The question addressed is which biaxial strain in the (100) plane brings the minimum optical phonon frequency of MoB (Cmcm) to 180 cm⁻¹, within 1 cm⁻¹. Answers are obtained from r2SCAN calculations carried out in the unnamed code. Within this study, a crystal can be evaluated at 0, +1.2, +2.4 and +3.6 % only.

The search begins at 0 %, where the result is 202 cm⁻¹.
The first run lay at the limit of the available settings, and its value is too high. Of the settings left, +2.4 % is taken next. The result is 195 cm⁻¹.
Although the change was in the right direction, the target was not reached. Continuing to +3.6 % yields 180 cm⁻¹.
The result lies within the tolerance, so the search is concluded.